To find the pressure that gives ZnSe (zinc blende) a volume per atom of 22.5 Å³ (within 0.1 Å³), we ran a series of HSE06 calculations in VASP. For this question, the choice is limited to 0, 0.5, 1 and 2 GPa, since those are the only settings at which runs are possible.

Run 1 is at 0 GPa and yields 23.2 Å³. At this point the result is too high. It is known that pressure lowers the volume per atom. Following that, the next run uses 0.5 GPa, and the value there is 23.0 Å³. A linear estimate from the last two runs puts the target near 1.75 GPa. We run at 2 GPa, the closest available setting, and get 22.5 Å³. This is acceptably close to the target of 22.5 Å³, so the search is complete.